This section seeks the pressure at which KLaS2 (R-3m) attains an isotopically pure lattice thermal conductivity at 300 K of 3.63 W/(m K), to within 0.20 W/(m K), using PET-OMat-S as implemented in UPET 0.3.1. Calculations are available only at 0, 1.5, 3 and 4.5 GPa, so the answer can be given only in terms of these settings.

The search begins at 3 GPa, where the calculation yields 5.13 W/(m K).

The value lies above the target, but one run alone cannot show which way to go, and a second run at 0 GPa therefore follows. It gives 3.07 W/(m K).

From a straight line through the last two results, the target should be reached at about 0.8 GPa, and the run at the nearest available setting, 1.5 GPa, yields 4.05 W/(m K).

The search ends without a setting that meets the tolerance. The target of 3.63 W/(m K) lies between the results at the neighbouring settings 0 GPa and 1.5 GPa, yet neither comes close enough, the nearer being 1.5 GPa with 4.05 W/(m K). A straight line between the two results would reach the target at about 0.9 GPa.